We have 10 crystals of space group R3m that contain copper and want one with an elastic constant C44 of 27.4 GPa, give or take 0.9 GPa. The elastic constant C44 is calculated with EAM, using LAMMPS, for one crystal at a time. From earlier calculations we already know the volume per atom of every candidate. These values are collected in the following table.

```
candidate	volume per atom (Å³)
AlCu3Pt	13.152
Al3CuAg	15.848
AlCu2Ag2	15.145
FeNi2Cu	11.335
Ni2Cu4Pt	11.873
TiAl2Cu	15.923
AlCu2Ag	14.613
AlNiCu3	12.576
Ti3Cu7Mo3	14.088
NiCu2Pt	12.192
```

Among crystals of space group R3m that contain copper, a larger volume per atom has mostly gone with a lower elastic constant C44 in earlier results. This tells us where to look first. Our first calculation is for NiCu2Pt, with a result of 43.5 GPa. The result is above the target, so the next candidate should have a larger volume per atom. We take AlCu2Ag, whose volume per atom is 14.613 Å³, and get 30.2 GPa. Fitting a straight line through the last two points, we aim for a volume per atom of about 15.123 Å³. That leads us to AlCu2Ag2 (15.145 Å³), which gives 29.5 GPa. Since we are above the target, we move to a larger volume per atom. The candidate is Al3CuAg (15.848 Å³), and it gives 31.1 GPa. With Al3CuAg, the result moved away from the target although the volume per atom pointed the other way. We take this into account and go on. Since we are above the target, we move to a larger volume per atom. The candidate is TiAl2Cu (15.923 Å³), and it gives 27.4 GPa. So this crystal fits the target within the tolerance, and we stop here.